For Bi2S2O (P4/nmm), the pressure giving a volume per atom of 21.121 Å³, to within 0.100 Å³, was sought through a series of calculations with r2SCAN+D3(BJ) in VASP. Calculations could be carried out only at 0, 2, 4 and 8 GPa.

A first calculation at 0 GPa yielded 21.656 Å³. It was known that pressure lowers the volume per atom. As the value was too high, 4 GPa was chosen next, and it gave 20.545 Å³.

The straight line through the two most recent results crossed the target near 1.9 GPa. At 2 GPa, the nearest available setting, the result was 21.062 Å³. The result lay within the tolerance around the target of 21.121 Å³, so no further run was made.